SnC (zinc blende): search over share of C replaced by Ge for a target density

Task: find the share of C replaced by Ge at which the density of SnC (zinc blende) reached 6.592 g/cm³, within 0.060 g/cm³. Calculations were run with PBE in VASP. Runs were possible only at 0, 25, 50, 75 and 100 %.

Run 1 was made at 75 % and gave 5.574 g/cm³. Too low. With only one point the direction was not known, so a second run followed at 25 %, giving 6.209 g/cm³. The change went toward the target but did not reach it. A run further on, at 0 %, gave 6.552 g/cm³. The result lay within the tolerance, so the search stopped there.